## Worked example: searching crystals of space group P4/mmm for a target density of states near the Fermi level

Let us find, among 13 crystals of space group P4/mmm, one whose density of states near the Fermi level is 0.524 states/eV per atom within 0.030 states/eV per atom. We calculate the candidates one by one with PBE in FLEUR MaX-R8.1. Keep in mind that the geometries come from an earlier relaxation with PBEsol. The table below gives the mean atomic mass of each candidate, which is known beforehand.

| candidate | mean atomic mass (u) |
|---|---|
| Mn3Zn4W | 76.3 |
| MgNiH2 | 21.3 |
| TiZn2Ni | 59.3 |
| SrFeO2 | 43.9 |
| Ga2FeAu | 98.1 |
| Mn3Zn4Fe | 60.3 |
| MgAlHC | 16.1 |
| Ti2AuPt | 121.9 |
| ZrHfCN | 73.9 |
| Ti2SnPbS6 | 61.4 |
| BaMnAu2 | 146.6 |
| MnFeNi5Pt | 74.9 |
| Fe3Co2Pt | 80.1 |

Earlier results for crystals of space group P4/mmm show that those with a higher mean atomic mass mostly have a higher density of states near the Fermi level. We use this to guide the choice.

As a first try we take MgAlHC. The calculated density of states near the Fermi level is 0.103 states/eV per atom. Being below the target, the result points to a higher mean atomic mass. For Ti2SnPbS6 (mean atomic mass 61.4 u), the calculation gave 0.292 states/eV per atom. From the last two results, a straight line points to a mean atomic mass of about 117.0 u. Among those left, Ti2AuPt is closest with 121.9 u. The calculation gives 1.210 states/eV per atom. Drawing a straight line through the last two points, we expect the target near a mean atomic mass of 76.7 u. The closest candidate left is Mn3Zn4W, at 76.3 u. Its result is 0.541 states/eV per atom. That matches the target of 0.524 states/eV per atom, so the search ends with this crystal.